**Pt (hcp): finding the biaxial strain in the (0001) plane that gives a chosen volume per atom**

The target is a volume per atom of 15.32 Å³ for Pt (hcp), to within 0.02 Å³. Runs with PBEsol in VASP 6.6.1 at different values of the biaxial strain in the (0001) plane are used to locate it. We were able to run the calculations at 0, +1.5, +3 and +4.5 %, and at no other settings.

A first calculation at 0 % gives a value of 15.12 Å³.

With the value too low, the choice of the next setting follows from the fact that stretching a crystal usually gives it more volume. Accordingly, +1.5 % is tried next, and it yields 15.32 Å³. The result is close enough to the target of 15.32 Å³, and the search stops after two runs.